# Determination of the biaxial strain in the (010) plane at which W2MoSi6 (C222) attains a specified maximum zone-centre phonon frequency without LO shift

Calculations with PBEsol in VASP 6.6.1 are used to establish the biaxial strain in the (010) plane that gives W2MoSi6 (C222) a maximum zone-centre phonon frequency without LO shift of 429.0 cm⁻¹, to within 3.0 cm⁻¹. Calculations are available only at the settings -3, -2, -1 and 0 %.

Starting at 0 %, the calculation yields 421.3 cm⁻¹.

At the outermost setting used in the first run, the value came out too low, which leaves only the settings on one side. Of these, -1 % is taken next and gives 436.2 cm⁻¹.

The search ends without a suitable setting. The neighbouring settings -1 % and 0 % give results on either side of the target, 429.0 cm⁻¹, and both lie outside the tolerance. The nearest result, 436.2 cm⁻¹, belongs to -1 %. Linear interpolation places the target at about -0.5 %.